The aim was to find the biaxial strain in the (0001) plane at which the volume per atom of SnS2 (CdI2 type) reached 22.07 Å³, within 0.04 Å³. Calculations with r2SCAN+D3(BJ) in VASP 6.6.1 were used. Runs were possible only at -3, -2, -1 and 0 %.

The search started at 0 %, which gave 22.95 Å³. It is known that stretching a crystal usually gives it more volume. Because the current value was too high, -2 % was chosen next. It gave 22.35 Å³. A straight line through the last two runs reached the target at about -2.9 %. The nearest available setting, -3 %, gave 22.05 Å³. This was close enough to 22.07 Å³ to end the search. In total it took three runs.